Identification of a crystal with a specified basal-plane Drude plasma energy among crystals of space group I4/mmm that contain copper

Among 11 crystals of space group I4/mmm that contain copper, one with a basal-plane Drude plasma energy of 5.474 eV, within 0.100 eV, is sought. The basal-plane Drude plasma energy is calculated for one candidate at a time at the PBEsol level with VASP.

For each candidate, the volume per atom obtained in earlier calculations is summarised in the table below.

| candidate | volume per atom (Å³) |
|---|---|
| NiCu2Ag | 12.401 |
| Al2CuAg2 | 14.845 |
| Cu3Ge | 12.258 |
| Al4CuW | 17.494 |
| Ti3Cu2 | 14.359 |
| Ti2AlCu | 14.694 |
| Cu3Sn | 13.820 |
| CaCu2Ge2 | 16.948 |
| LiCu2P2 | 13.928 |
| AlCu3 | 11.987 |
| TlCu2Te2 | 23.512 |

The choice of candidates is guided by earlier results for crystals of space group I4/mmm that contain copper, in which those with a larger volume per atom mostly show a lower basal-plane Drude plasma energy.

1. Cu3Sn is calculated first and gives 7.794 eV.
2. Since this result is too high, a crystal with a larger volume per atom is selected next: Al4CuW, with 17.494 Å³, which gives 4.207 eV.
3. Linear estimation based on the last two results indicates a volume per atom of roughly 16.196 Å³. The candidate nearest to this, CaCu2Ge2 at 16.948 Å³, results in 5.405 eV.

The target of 5.474 eV is thus met by this crystal, and no further candidates were examined.